**Screening of crystals of three elements for a given band gap**

We sought the crystal among 13 crystals of three elements whose band gap is 1.35 eV, within 0.10 eV. The band gap was calculated for one candidate at a time with revTPSS in VASP. The crystal structures had been relaxed beforehand with a different method, PBE.

For all candidates, the mean atomic mass is known in advance, as listed below.

```
candidate  structure  mean atomic mass (u)
AlBiO4        P3_121                  50.0
Si3Sn5C4          Pm                  60.5
KLaCl4          R-3m                  53.3
TiFeO3           R3c                  30.3
LaAl2Co         Cmmm                  63.0
Sc2ZnO4       spinel                  31.3
GaAl3N4         P3m1                  25.8
SrTiO3        I4/mcm                  36.7
Mo6SnAs         Pm-3                  96.2
NbAl10W         P312                  45.5
ZrTiO4          P2_1                  33.8
GeSn2Pb3        Imm2                 155.3
Al3As2N        I-4m2                  40.8
```

Earlier results for crystals of three elements show that those with a higher mean atomic mass mostly have a smaller band gap. This trend guides the choice of candidates.

The first candidate was GeSn2Pb3, with a band gap of 0.00 eV.

The last result fell short of the target. We therefore moved to a lower mean atomic mass and calculated Mo6SnAs (96.2 u), obtaining 0.00 eV.

Since the value was below the target, we chose a crystal with a lower mean atomic mass. The choice was LaAl2Co, at 63.0 u, which gave 0.00 eV.

The value was too low. The next candidate, Sc2ZnO4, has a lower mean atomic mass of 31.3 u, and it gave 3.04 eV.

The last two results define a straight line that reaches the target at a mean atomic mass of about 48.9 u. The nearest remaining candidate, AlBiO4 with 50.0 u, gave 1.41 eV.

It is therefore the crystal that was looked for. The search required five runs.